The task: find the biaxial strain in the (100) plane at which Zr2Ti2CoPt (C2/m) has a strain normal to the plane of -1.07 %, to within 0.20 %. Each run is a PET-OMat-S calculation in UPET. Only the settings -2, -1, +1 and +2 % are available for runs.

The search begins at -2 %, which gives 1.90 %. Because a crystal that is stretched in a plane usually gets thinner across it, a value that is too high points to -1 %. That run gives 0.91 %. A straight line through the last two runs reaches the target at about +1.0 %. The nearest available setting is +1 %, which gives -0.95 %. That is close enough to the target of -1.07 %, and we are done after three runs.